For BaAl2SnO6 (P4/mmm), the density is to be brought to 6.58 g/cm³, within 0.02 g/cm³, by varying the pressure. Calculations with r2SCAN in VASP 6.6.1 supply the values. The accessible settings are limited to 0, 4, 8 and 12 GPa.

Starting at 0 GPa, the calculation returns 6.32 g/cm³.

The value so far is too low. Since pressure raises the density, the next setting is 4 GPa. It gives 6.45 g/cm³.

The last two runs, joined by a straight line, meet the target near 8.0 GPa. Of the available settings, 8 GPa is closest. It gives 6.58 g/cm³.

The target was 6.58 g/cm³. This result is within the tolerance, so no further run is needed.